I want to find the biaxial strain in the (11-20) plane at which LiO (P6_3/mmc) has a minimum direct gap of 2.055 eV, within 0.008 eV. For this I use LDA in Quantum ESPRESSO 7.5. The crystal structures had been relaxed beforehand with a different method, r2SCAN. Runs are possible at -1, 0, +1 and +2 %, and at no other settings.

The first run, at 0 %, gives 2.122 eV. Too high, then. I do not yet know which way to move, so I try +2 %, which gives 2.005 eV. A linear estimate based on the last two runs points to about +1.1 %. At +1 %, the nearest available setting, the result is 2.060 eV. That is within the tolerance, so I stop here.